Using PET-OMAD-S in UPET, we calculate the longitudinal speed of sound of 14 crystals of four elements one by one until a value of 4.929 km/s, within 0.200 km/s, is found. Values of the volume per atom are already available for all candidates from earlier calculations and are summarized in the following table.

| candidate | structure | volume per atom (Å³) |
|---|---|---|
| HfMoPC | P3m1 | 13.4 |
| Ag2HgSiTe4 | I-42m | 30.8 |
| Ga2In4As3N3 | Cm | 19.5 |
| Li6MoSiO8 | Pm | 10.5 |
| Zr2Ta2CN | P3m1 | 14.7 |
| CaTiPN | R3m | 14.4 |
| Cs2AuPBr6 | P4/mmm | 30.5 |
| AlGaIn4N6 | P3m1 | 14.0 |
| Sc2AlInN4 | P2/m | 10.8 |
| AlGaIn4As6 | Cm | 26.3 |
| HfSiGe4N8 | R3m | 10.3 |
| Cd2SnPb2S5 | R3m | 22.8 |
| HgGeAsN | P3m1 | 19.6 |
| Cd8Te6SeS | F-43m | 32.2 |

Earlier results for crystals of four elements show a tendency for the longitudinal speed of sound to be lower when the volume per atom is larger. This is used to guide the selection.

A first calculation for AlGaIn4N6 yields 5.941 km/s. The result lies above the target. Moving to a larger volume per atom, we calculate HgGeAsN (volume per atom 19.6 Å³) and find 3.774 km/s. A straight line through the last two results puts the target at a volume per atom of about 16.6 Å³. Of the crystals left, Zr2Ta2CN comes nearest, with 14.7 Å³, and gives 5.151 km/s. Since the result is too high, the next candidate should have a larger volume per atom. We choose Ga2In4As3N3, with 19.5 Å³, and obtain 4.494 km/s. For the wanted crystal, the guiding rule and the computed results point to a volume per atom in the range from 14.7 Å³ to 19.5 Å³. None of the candidates not yet tried lies within that range, and so the search stops after the four runs. The nearest value we obtained was 5.151 km/s, for Zr2Ta2CN.